The aim was a density of 5.88 g/cm³ for Sr2TiSnO6 (I4/m), to within 0.01 g/cm³, by adjusting the strain along [100] under uniaxial stress. The calculations used PBEsol in the unnamed code. The available settings are limited to -1.6, -0.8, 0, +0.8 and +1.6 %, so the answer has to be taken from among these.

At 0 %, the calculation gives 5.83 g/cm³. Because stretching a crystal usually lowers its density, and the current value is too low, the appropriate next step is −0.8 %. The run there gives 5.85 g/cm³. A straight line through the last two runs reaches the target at about −2.00 %. The nearest available setting is −1.6 %, which gave 5.88 g/cm³. The result is within the tolerance, which ends the search after three runs.